Among 10 crystals that contain tungsten, we look for one with a maximum zone-centre phonon frequency without LO shift within 20 cm⁻¹ of 284 cm⁻¹. Calculations with PET-OMat-S in UPET 0.3.1 are run for one candidate at a time. Earlier calculations give the volume per atom of each candidate, as listed in the table below.

<table>
<tr><th>candidate</th><th>structure</th><th>volume per atom (Å³)</th></tr>
<tr><td>VW2MoSi8</td><td>P4/mmm</td><td>13.453</td></tr>
<tr><td>Ta2WGe3</td><td>Cmcm</td><td>17.506</td></tr>
<tr><td>Hf2W3N5</td><td>P-6m2</td><td>10.939</td></tr>
<tr><td>ZrWMoC2</td><td>R3m</td><td>12.896</td></tr>
<tr><td>TaWMoP3</td><td>R3</td><td>15.011</td></tr>
<tr><td>TiTaCo12W2</td><td>Amm2</td><td>11.648</td></tr>
<tr><td>ZrWTe8</td><td>P422</td><td>30.356</td></tr>
<tr><td>V3Ga2WC2</td><td>P3m1</td><td>12.391</td></tr>
<tr><td>PtW2Ge5</td><td>P4/mmm</td><td>16.381</td></tr>
<tr><td>TaW2N3</td><td>I4/mmm</td><td>10.915</td></tr>
</table>

Earlier results for crystals that contain tungsten show that those with a larger volume per atom mostly have a lower maximum zone-centre phonon frequency without LO shift. This guides the choice. For the first candidate, Hf2W3N5, the calculation gives 580 cm⁻¹. The value exceeds the target, which points to a crystal with a larger volume per atom. Ta2WGe3 has 17.506 Å³, and its calculation gives 273 cm⁻¹. Since this result lies within the tolerance, this crystal is the one sought.